### Finding the biaxial strain in the (001) plane that gives YSc3In2N6 (Amm2) a chosen density

For YSc3In2N6 (Amm2), the goal is a density of 6.21 g/cm³, with a tolerance of 0.01 g/cm³. The setting to vary is the biaxial strain in the (001) plane, and each run is an rSCAN calculation in VASP. The available runs cover -3.6, -2.4, -1.2 and 0 % and nothing in between.

The search opens at 0 %, where the result is 5.99 g/cm³. So far the result is too low, and stretching a crystal usually lowers its density. That points the search toward -2.4 %, where the value becomes 6.16 g/cm³. Drawing a straight line through the last two points puts the target near -3.1 %. The closest setting we can use is -3.6 %, and it yields 6.21 g/cm³. The value meets the target of 6.21 g/cm³ within the tolerance. The search is complete after three runs.